# Search over biaxial strain in the (001) plane for a target volume per atom of W3MoO12 (P4)

To find the biaxial strain in the (001) plane giving W3MoO12 (P4) a volume per atom of 13.94 Å³ (tolerance 0.03 Å³), a series of PBE calculations was run in VASP 6.6.1. Only the settings -3, -2, -1 and 0 % can be run.

At 0 %, the calculated value is 14.18 Å³.

Given that the present value is too high and that stretching a crystal usually gives it more volume, the appropriate next setting is -2 %. It gives 13.75 Å³.

A straight line through the last two points meets the target at about -1.1 %, so the next run is at -1 %, the nearest available setting. It gives 13.96 Å³.

This meets the target of 13.94 Å³ within the tolerance, and the search stops here.